Searching point defects in crystals that contain nitrogen for a target defect formation energy

Among 11 point defects in crystals that contain nitrogen, we want the one that reaches a defect formation energy of 6.856 eV, within 0.300 eV. We compute the defect formation energy with PBE in VASP, one crystal after another.

Earlier calculations already give the outward shift of the neighbours of each candidate, so we list them here.

```json
[
  {"candidate": "Zr2HfN3", "crystal structure": "P-3m1", "defect": "N vacancy (next to 6 Zr), cell of 23 atoms", "mean outward shift of neighbours (Å)": 0.0},
  {"candidate": "Si3Ge3N8", "crystal structure": "R3", "defect": "Si-on-Ge antisite, cell of 28 atoms", "mean outward shift of neighbours (Å)": -0.1},
  {"candidate": "Hf4C3N", "crystal structure": "Pm-3m", "defect": "C-on-N antisite, cell of 32 atoms", "mean outward shift of neighbours (Å)": 0.0},
  {"candidate": "Sc2Al3InN6", "crystal structure": "Amm2", "defect": "N vacancy (site 2 of 6), cell of 23 atoms", "mean outward shift of neighbours (Å)": 0.0},
  {"candidate": "Ti4C3N", "crystal structure": "R-3m", "defect": "Ti vacancy (next to 3 C and 3 N), cell of 31 atoms", "mean outward shift of neighbours (Å)": 0.1},
  {"candidate": "Ti2NbN3", "crystal structure": "I4/mmm", "defect": "Nb vacancy, cell of 29 atoms", "mean outward shift of neighbours (Å)": 0.0},
  {"candidate": "AlGa4InN6", "crystal structure": "P3m1", "defect": "Ga vacancy (site 2 of 4), cell of 35 atoms", "mean outward shift of neighbours (Å)": 0.3},
  {"candidate": "Na3BN2", "crystal structure": "P2_1/c", "defect": "Na vacancy (4-fold site), cell of 23 atoms", "mean outward shift of neighbours (Å)": 0.2},
  {"candidate": "Ti3Al2MoN2", "crystal structure": "P3m1", "defect": "Mo vacancy, cell of 31 atoms", "mean outward shift of neighbours (Å)": 0.0},
  {"candidate": "AlBN2", "crystal structure": "P-4m2", "defect": "Al-on-B antisite, cell of 32 atoms", "mean outward shift of neighbours (Å)": 0.2},
  {"candidate": "Ga2In2AsN3", "crystal structure": "Pm", "defect": "As vacancy, cell of 31 atoms", "mean outward shift of neighbours (Å)": -0.1}
]
```

Among point defects in crystals that contain nitrogen, a larger outward shift of the neighbours mostly goes with a higher defect formation energy, judging by earlier results. That guides our choice here.

We start with the As vacancy in Ga2In2AsN3, and its defect formation energy comes out at 1.458 eV. That lands too low. We choose the Ti vacancy in Ti4C3N, which has a larger outward shift of the neighbours of 0.1 Å, and get 6.693 eV. So this is the crystal we are looking for, and we stop after two runs.